# Finding the pressure that gives Si (Cmcm) a target mean nearest-neighbour distance

At which pressure does the mean nearest-neighbour distance of Si (Cmcm) reach 2.315 Å, within 0.003 Å? This is answered here by calculations with PBE in CP2K 2026.2. For reference, the available settings are 0, 2, 4, 6 and 8 GPa, and no others.

A first run is made at 0 GPa. The result is 2.351 Å. A value that is too high calls for a change of setting, and pressure usually brings the atoms closer together. The next choice is 4 GPa, with a result of 2.314 Å. With this, the target of 2.315 Å is reached within the tolerance, and no further runs are needed. An interpolation between the runs places an exact value of 2.315 Å at roughly 3.89 GPa.